Selecting one of the crystals that contain tin by its volume per atom

Target: a volume per atom of 15.943 Å³, within 0.500 Å³, among 11 crystals that contain tin. Method: PET-OMat-S+D3(BJ) in UPET 0.3.1, one candidate per run.

The mean atomic mass of each candidate is already known and is listed below.

```
candidate	mean atomic mass (u)
Pt2Sn2SeS7 (P3m1)	77.58
SiSnC2 (P-4m2)	42.70
ZnSnP2 (I-42d)	61.51
SnO2 (P4_2/nmc)	50.24
SnC (P6_3mc)	65.36
MgSnO3 (I4/mcm)	38.20
SnSb2Te2Se2 (R3m)	110.77
ZrSnSe4 (P-3m1)	87.64
SnSeS (P2_1/m)	76.58
Ge2Sn2SeS7 (P3m1)	57.17
PtSnSe2S2 (P2/m)	89.31
```

A guide for the search comes from earlier results for crystals that contain tin. Within this group, a higher mean atomic mass mostly goes with a larger volume per atom.

Starting with SnSeS, the calculated volume per atom is 24.346 Å³. The result lies above the target, which points to a lower mean atomic mass. The next candidate is SiSnC2, with 42.70 u, and it gives 12.887 Å³. Assuming a linear relation through the last two results, the target corresponds to a mean atomic mass of about 51.74 u. The remaining candidate closest to this is SnO2, with a mean atomic mass of 50.24 u, and it yields 11.658 Å³. The result for SnO2 moved away from the target, against the rule of thumb, so the mean atomic mass is not all that counts. The search continues. Because the last result falls short of the target, SnC is taken next for its higher mean atomic mass of 65.36 u. Its result is 16.029 Å³. The deviation is within the tolerance. The crystal sought has therefore been found after four runs.